Question: at what biaxial strain in the (001) plane does the band gap of BaHf2PbO6 (P4/mmm) reach 3.24 eV, within 0.01 eV? I answered this with PBEsol calculations in Quantum ESPRESSO. Only -4.5, -3, -1.5 and 0 % can be run, and nothing in between.

The initial calculation at −1.5 % gives 3.39 eV. Above the target, and one run cannot tell which way to move. At 0 %: 3.43 eV. Reversing direction to −4.5 % gives 3.25 eV. That meets the target: −4.5 % gives 3.25 eV, after three runs.